At which strain along [100] under uniaxial stress does the minimum direct gap of Zr2HfSiO8 (C2/m) come to 2.729 eV, within 0.008 eV? This is determined by calculations with AM05 in Quantum ESPRESSO. All structures were first relaxed with PBEsol and then used as input. Only -3, -2, -1 and 0 % are available as settings for the runs.

The initial calculation is made at -1 % and returns 2.618 eV. This is too low, and the direction is not yet known. A second run at -2 % gives 2.674 eV. A straight line through the two latest points meets the target near -3.0 %, so -3 % is chosen. Result: 2.731 eV. The search ends here, since the result is close enough to the target. Total: three runs.